Among 14 bismuth-doped crystals, we look for one whose substitution energy comes to 3.182 eV, with a tolerance of 0.300 eV. We compute the substitution energy candidate by candidate, using PBEsol in VASP 6.6.1.

The following table shows the distance to the site's neighbours of the candidates, which earlier calculations provide.

| candidate | crystal structure | defect | mean distance to neighbours (Å) |
|---|---|---|---|
| Nb4Co4Sn3Pb | P-43m | Bi-doped, cell of 24 atoms | 2.58 |
| Te2Se | C2 | Bi-doped, cell of 24 atoms | 2.96 |
| Si2GeSn | R3m | Bi-doped, cell of 28 atoms | 2.68 |
| Si7Ge | P3m1 | Bi-doped, cell of 32 atoms | 2.62 |
| Ti3NbO8 | Pmm2 | Bi-doped, cell of 24 atoms | 2.25 |
| ZnHgTeSe | R3m | Bi-doped, cell of 28 atoms | 2.75 |
| Ba2ZrTiO6 | Fm-3m | Bi-doped, cell of 40 atoms | 2.19 |
| Mg2SiSnN4 | I-4 | Bi-doped, cell of 32 atoms | 2.37 |
| ZnSnP2 | I-42d | Bi-doped, cell of 32 atoms | 2.68 |
| K2Se | I4/mmm | Bi-doped, +1.5% biaxial strain in the (001) plane, cell of 24 atoms | 3.50 |
| ZnAlGaS4 | I-4 | Bi-doped, cell of 35 atoms | 2.74 |
| Si | diamond | Bi-doped, cell of 32 atoms | 2.64 |
| HfTi2CN2 | P-3m1 | Bi-doped, cell of 24 atoms | 2.33 |
| TiO2 | P4_2/mnm | Bi-doped, cell of 24 atoms | 2.18 |

For bismuth-doped crystals, earlier results link a larger distance to the site's neighbours to a lower substitution energy in most cases, and this guides the choice.

For the first candidate, Bi-doped HfTi2CN2, we obtain 8.179 eV. With the result above the target, we turn to a larger distance to the site's neighbours. The candidate Bi-doped Te2Se has a distance to the site's neighbours of 2.96 Å and gives 0.254 eV. The last two results suggest, by a straight line, a distance to the site's neighbours of about 2.73 Å for the target. Among the candidates left, Bi-doped ZnAlGaS4 (2.74 Å) is nearest, and its result is 3.154 eV. This matches 3.182 eV within the tolerance, so the search ends here after three runs.